# Finding the right share of N replaced by P for a chosen maximum zone-centre vibration frequency in BC2N (Pmm2)

We want the share of N replaced by P at which BC2N (Pmm2) has a maximum zone-centre vibration frequency of 1022.8 cm⁻¹, to within 10.0 cm⁻¹, and we find it with PBEsol calculations in the unnamed code. Only 0, 33.3, 66.7 and 100 % are available as settings for the runs.

We start at 0 % and get 1236.7 cm⁻¹. The opening run sat at one end of the range of settings, and its value was too high. With only one direction left to explore, we move to 66.7 %, which produces 1114.5 cm⁻¹.

The result moved toward the target without reaching it. A run further on, at 100 %, gives 1023.8 cm⁻¹. With this result inside the tolerance, the search is complete after three runs.